Li3Sb (P6_3/mmc): finding the share of Sb replaced by As for a given lattice parameter a

The lattice parameter a of Li3Sb (P6_3/mmc) is to be brought to 4.51 Å, within 0.02 Å, by choosing the share of Sb replaced by As. Each run is an AM05 calculation in VASP. The runs are restricted to 0, 33.3, 50, 83.3 and 100 %, and no other settings are available.

We start at 0 % and obtain 4.67 Å.

The first run, at the outermost setting, gave a value that is too high. With that, the search can only move in one direction. Next comes 50 %, with a result of 4.52 Å.

That is close enough to the target, so we stop here.